We seek the share of Si replaced by Al at which the distance to the site's neighbours of Si7Ge (Cm) reaches 2.378 Å within 0.003 Å, using calculations with PET-OMat-S in UPET 0.3.1. Runs exist for 0, 1.59, 2.38 and 3.57 % and for no other setting.

We start at 1.59 %, which gives 2.435 Å. The result is above the target. To find the direction, a second run is made at 3.57 %, which gives 2.445 Å. The step was in the wrong direction. A run at 0 %, on the opposite side, gives 2.376 Å. This is within tolerance of the target, and the search ends.